This workflow searches 8 silicon-doped crystals that contain sulfur for a change in volume per atom of −0.9 %, accepting results within 0.1 %. Each candidate is calculated in turn with HSE06 in the unnamed code. The distance to the site's neighbours of each candidate is known from earlier calculations and is listed below.

```
candidate	crystal structure	defect	mean distance to neighbours (Å)
In2S3	R-3c	Si-doped, cell of 30 atoms	2.41
BaLaAlS4	P2_1/m	Si-doped, cell of 28 atoms	2.12
CuSbS2	Pnma	Si-doped, cell of 32 atoms	2.48
CuIrGeS4	Imma	Si-doped, cell of 28 atoms	2.32
Y2CS	R-3m	Si-doped, cell of 28 atoms	2.73
Cu2GeS3	Imm2	Si-doped, cell of 30 atoms	2.17
ZnS	R3m	Si-doped, cell of 30 atoms	2.48
GeS2	I-42d	Si-doped, cell of 48 atoms	2.13
```

The search draws on a trend seen in earlier results for silicon-doped crystals that contain sulfur, where a larger distance to the site's neighbours mostly comes with a larger change in volume per atom.

The search starts with Si-doped Y2CS. Its change in volume per atom comes out at 3.6 %.

The result lies above the target. We therefore move to a smaller distance to the site's neighbours and try Si-doped Cu2GeS3 (2.17 Å), which gives −0.9 %.

That matches the target within the tolerance, and the search stops.